We now ask at which strain along [001] under uniaxial stress the minimum direct gap of CsAu (CsCl type) reaches 1.45 eV, to within 0.01 eV, and we answer this with calculations using HSE06@PBE in GPAW. Before these calculations were made, the crystal structures had been relaxed with a different method, PBEsol. The only settings at which we can run the calculation are -3.6, -2.4, -1.2 and 0 %.

Starting at 0 %, we obtain 1.54 eV. The first run was made at one end of the range of settings, and its value came out too high. Only settings on one side of it are left to try, so we turn next to -2.4 %, which gives 1.48 eV. Fitting a straight line to the last two points, we expect the target at about -3.6 %, so the next run is at -3.6 %, the nearest available setting. It yields 1.45 eV. Since this is within the tolerance of the target, the search ends at this point.